Which of 8 crystals that contain arsenic comes to a band gap of 1.77 eV, give or take 0.03 eV? To find out, PBE calculations in VASP 6.6.1 are run for one candidate at a time. Atomic positions and cells were taken from a prior relaxation with PBEsol. The mean atomic mass of every candidate is already known and is listed below.

```json
[
  {"candidate": "HfMoAs4 (Cm)", "mean atomic mass (u)": 96},
  {"candidate": "Li2BiAsO6 (R3)", "mean atomic mass (u)": 39},
  {"candidate": "AuAsO2 (R-3m)", "mean atomic mass (u)": 76},
  {"candidate": "Al2Ga2Sb3As (Cm)", "mean atomic mass (u)": 79},
  {"candidate": "Ga3AlAs4 (Cm)", "mean atomic mass (u)": 67},
  {"candidate": "CaTiAsBr (Pmm2)", "mean atomic mass (u)": 61},
  {"candidate": "LuCrAsS (P4/nmm)", "mean atomic mass (u)": 83},
  {"candidate": "In2BAs3 (I-4m2)", "mean atomic mass (u)": 78}
]
```

Within crystals that contain arsenic, previous results suggest that a higher mean atomic mass usually comes with a smaller band gap, so the mean atomic mass serves as a guide. The search opens with Ga3AlAs4, for which the result is 0.69 eV. The value is too low, which points to a lower mean atomic mass. The next choice, Li2BiAsO6 at 39 u, yields 1.77 eV. The result lies within the allowed deviation from the target, and this crystal ends the search.